# Target mean nearest-neighbour distance of GeBiSb3Te7 (P3m1): search over the biaxial strain in the (0001) plane

At which biaxial strain in the (0001) plane does GeBiSb3Te7 (P3m1) reach a mean nearest-neighbour distance of 3.0052 Å, within 0.0020 Å? This is answered with r2SCAN+rVV10 calculations in VASP. Only the settings -1.5, -0.75, 0, +0.75 and +1.5 % are available for calculation.

At 0 %, the first run yields 3.0212 Å.

The last result was too high. The relevant physical fact is that stretching a crystal usually moves its atoms apart. Accordingly, -1.5 % was chosen next. This run gave 3.0051 Å. The target is met within the tolerance. The search ends with this run.